The maximum zone-centre phonon frequency without LO shift of BaClF (P4/nmm) should come to 270 cm⁻¹ (tolerance 1 cm⁻¹). The biaxial strain in the (001) plane is varied, and each setting is calculated with PBE in VASP 6.6.1. Runs can be done only at 0, +0.8, +1.6 and +2.4 %.

At +1.6 % the result is 264 cm⁻¹. With the value below target, the next run goes to 0 % to see the trend. It gives 270 cm⁻¹. This meets the target of 270 cm⁻¹. Search ends.